## Target band gap: a search across crystals that contain tin

Among 10 crystals that contain tin, I searched for one whose band gap equals 1.497 eV to within 0.060 eV, using r2SCAN calculations in VASP 6.6.1, one candidate at a time. The crystal structures had been relaxed with PBEsol before these calculations.

I used the already known mean atomic masses of the candidates, collected in the following table.

```
candidate           mean atomic mass (u)
WSnS5 (C2)                         66.12
Ag2PdSn (P4/nmm)                  110.22
Si4GeSnC2 (Cm)                     40.96
CaSn (Cmcm)                        79.39
ZnCd2Sn3O6 (Cm)                    61.86
Mg2HfSnO6 (P4/mmm)                 44.18
BaTi2SnO6 (Pmm2)                   44.78
CoCu2SnSe4 (Fmm2)                  77.58
CoCu4AgSn2 (R3m)                   82.30
Ca2HfSnO6 (Pmm2)                   47.34
```

To choose among the candidates, I relied on earlier results for crystals that contain tin: in these, the band gap is mostly smaller where the mean atomic mass is higher.

1. Starting with WSnS5, I obtain 0.365 eV.
2. Since the result falls short of the target, the next candidate has a lower mean atomic mass. I took Ca2HfSnO6 (47.34 u) and obtained 3.951 eV.
3. Linearly, the last two results suggest a mean atomic mass of roughly 60.19 u. The nearest remaining candidate, ZnCd2Sn3O6 (61.86 u), gives 1.511 eV.

That is within the tolerance of the target, and I stopped the search at this crystal.